For ZrNbPb2O6 (P4/mmm), we search for the biaxial strain in the (001) plane that gives a mean nearest-neighbour distance of 2.1812 Å, within 0.0010 Å, using PBEsol as implemented in Quantum ESPRESSO. We compute this quantity only at -1, 0, +1 and +2 %.

Starting at 0 %, we obtain a value of 2.1914 Å.

The value so far is too high. Since stretching a crystal usually moves its atoms apart, the next run uses -1 %, which gives 2.1806 Å. This run satisfies the tolerance and completes the search.